Using PBE in Quantum ESPRESSO, we work through 12 crystals of space group P-31m, one at a time, in search of a formation energy of -0.838 eV/atom within 0.060 eV/atom.

The following table shows the mean nearest-neighbour distance of each candidate, taken from earlier calculations.

| candidate | mean nearest-neighbour distance (Å) |
|---|---|
| AlGa2In3Cu6O12 | 1.92 |
| TiCr2Mo3N6 | 2.10 |
| SrGeTeS6 | 2.54 |
| Ti2CrMo3N6 | 2.12 |
| Ta6CN2 | 2.17 |
| Li2HfF6 | 2.03 |
| Al2GaIn3Cu6O12 | 1.92 |
| ScInCu2O4 | 1.93 |
| AlGaIn2O4 | 2.05 |
| Ag5Pb2O6 | 2.19 |
| Ta2N | 2.16 |
| Cd2BiAsS6 | 2.53 |

For crystals of space group P-31m, earlier results link a larger mean nearest-neighbour distance to a mostly higher formation energy, and the search relies on this link.

The search starts at ScInCu2O4, whose formation energy is -1.730 eV/atom. We continue with Ta2N, whose mean nearest-neighbour distance is larger at 2.16 Å, because the last result is too low. This yields -0.922 eV/atom. A straight line through the last two results crosses the target at a mean nearest-neighbour distance near 2.18 Å. We therefore calculate Ag5Pb2O6, whose mean nearest-neighbour distance of 2.19 Å is closest, and get -0.468 eV/atom. To bring the result down, we take a crystal with a smaller mean nearest-neighbour distance, namely Ta6CN2 at 2.17 Å. Its result is -0.839 eV/atom. This crystal is the one the search looks for, so it ends here.